### A target volume per atom among crystals that contain titanium

The task is to find, among 13 crystals that contain titanium, a crystal with a volume per atom of 9.79 Å³, to within 0.40 Å³. Each candidate is calculated separately with LDA in the unnamed code. The following table gives the known mean atomic mass for each candidate.

```
candidate           mean atomic mass (u)
Ti3Si (P6_3/mmc)                      43
TiB (Cmcm)                            29
TiAs (P4/mmm)                         61
TiSi (zinc blende)                    38
CaTiO3 (Pnma)                         27
Ti3AlC2 (P6_3/mmc)                    32
Ti3Al (Fm-3m)                         43
Ti3C2 (P6_3/mmc)                      34
TiTe (rock salt)                      88
Ti3Zn (Cu3Au type)                    52
TiO2 (Pbcn)                           27
TiNi (P4/mmm)                         53
Ti2C (Fd-3m)                          36
```

Earlier results for crystals that contain titanium suggest a rule. Those with a higher mean atomic mass mostly show a larger volume per atom, and this steers the choice. The search begins with Ti3C2, which gives 11.69 Å³. Since the value is above the target, the next choice is TiO2, whose mean atomic mass is lower at 27 u. The result is 9.87 Å³. This crystal meets the target of 9.79 Å³, and the search stops here.